Target: a lattice parameter a of 3.8041 Å for ZnS (wurtzite), with a tolerance of 0.0070 Å. We vary the pressure and calculate each case with Stillinger-Weber in LAMMPS. The available runs are at 0, 2.5, 5 and 7.5 GPa only.

At 0 GPa the result is 3.8225 Å.

The current value is too high, and pressure usually shortens the lattice parameters. So the next run uses 2.5 GPa. The result is 3.7892 Å.

0 GPa and 2.5 GPa are neighbouring settings, and the target of 3.8041 Å lies between their results. Neither result is within the tolerance, though. The closer one is 2.5 GPa, at 3.7892 Å. A straight line between the two results reaches 3.8041 Å at about 1.4 GPa.